# Which of the crystals of three elements comes closest to a target Debye temperature?

Among 11 crystals of three elements, one with a Debye temperature of 502 K, within 10 K, is to be found. Candidates are calculated one by one with PBEsol in VASP. For each candidate, the mean nearest-neighbour distance is available from earlier calculations, as listed here.

\begin{tabular}{lr}
\hline
candidate & mean nearest-neighbour distance (Å) \\
\hline
Ga2InAs3 (Imm2) & 2.48 \\
AlCuPt (Imm2) & 2.61 \\
YPdSn (half-Heusler) & 2.84 \\
TaMoN2 (Pmm2) & 2.19 \\
K4Br3Cl (Im-3m) & 3.37 \\
PbZrO3 (cubic perovskite) & 2.24 \\
ZnTeO4 (F-43m) & 1.83 \\
Al2CoNi (P4/mmm) & 2.46 \\
GaBiO3 (P6\_3/mmc) & 2.02 \\
LuHgSn (half-Heusler) & 2.94 \\
KCdSb (P4/nmm) & 3.15 \\
\hline
\end{tabular}

Earlier calculations on crystals of three elements show that the Debye temperature mostly decreases as the mean nearest-neighbour distance increases. This rule, which we apply only to crystals of three elements, guides the choice.

Starting with AlCuPt, we find a Debye temperature of 332 K. Since the value is too low, we look for a smaller mean nearest-neighbour distance. TaMoN2, at 2.19 Å, gives 617 K. A straight line through the last two results puts the target at a mean nearest-neighbour distance of about 2.36 Å. Of the remaining crystals, Al2CoNi comes nearest (2.46 Å), and it gives 498 K. Since this crystal meets the target, the search is finished after three runs.